This section determines the pressure at which In2B3As2N3 (R3m) attains a change in volume per atom of -5.17 %, with a tolerance of 0.20 %. All runs use rVV10 in the unnamed code. The settings open to calculation are 1.5, 3, 4.5 and 6 GPa.

Starting at 1.5 GPa, we obtain -1.97 %. With the first run at the edge of the range and its value too high, one side of the range is closed. The next run is at 3 GPa. Its value is -3.60 %. A linear estimate from the last two runs puts the target near 4.4 GPa. We run at 4.5 GPa, the closest available setting, and obtain -5.05 %. This meets the target of -5.17 % within the tolerance. The search stops after three runs.